Which pressure gives La2AlFeO6 (P4/mmm) a lattice parameter c of 7.64 Å, within 0.01 Å? Calculations with PBE, carried out in VASP, settle this. Runs can be carried out at 0, 5, 10 and 20 GPa, and at no other setting.

At 10 GPa, the first calculation gives 7.58 Å. Because pressure usually shortens the lattice parameters, the search can respond to a value that is too low in a definite way. It continues with 0 GPa. That run gives 7.71 Å. A straight line through the last two runs reaches the target at about 5.4 GPa. The nearest available setting is 5 GPa, which gives 7.64 Å. The target of 7.64 Å is thus met within the tolerance. The search ends after three runs.

The complete sequence of runs is given in the table that follows.

<table>
<tr><th>pressure (GPa)</th><th>c (Å)</th></tr>
<tr><td>10</td><td>7.58</td></tr>
<tr><td>0</td><td>7.71</td></tr>
<tr><td>5</td><td>7.64</td></tr>
</table>